Which of the crystals that contain tellurium has the required Young's modulus

In this exercise, the Young's modulus of 12 crystals that contain tellurium is calculated candidate by candidate with PBEsol in VASP 6.6.1, until one is found at 36 GPa within 2 GPa. The table below lists the volume per atom of the candidates, as obtained in earlier calculations.

\begin{tabular}{lr}
\hline
candidate & volume per atom (Å³) \\
\hline
TiPbTeO2 (P4mm) & 19.13 \\
Bi4Te3 (R-3m) & 33.73 \\
GaTe (rock salt) & 24.45 \\
Mg3HgTe2S2 (P3m1) & 27.97 \\
CdHg2Te3 (I-4m2) & 34.51 \\
MgZn3Te2Se2 (P3m1) & 26.22 \\
TlBiTeSe (C2/m) & 31.02 \\
GaCuTe2 (I-42d) & 26.80 \\
Be4TeSe3 (P-43m) & 18.18 \\
NbTeF2 (P4/mmm) & 21.98 \\
Ga2TeS (R-3m) & 20.84 \\
Pb4TeSeS2 (C2/m) & 28.15 \\
\hline
\end{tabular}

Earlier results for crystals that contain tellurium show that those with a larger volume per atom mostly have a lower Young's modulus. This guides the choice of the next candidate. The first calculation, for Bi4Te3, yields a Young's modulus of 58 GPa. This is too high, so a crystal with a larger volume per atom is taken next: CdHg2Te3, with a volume per atom of 34.51 Å³. It gives 37 GPa. The value is within the tolerance of the target, and this crystal is the one sought.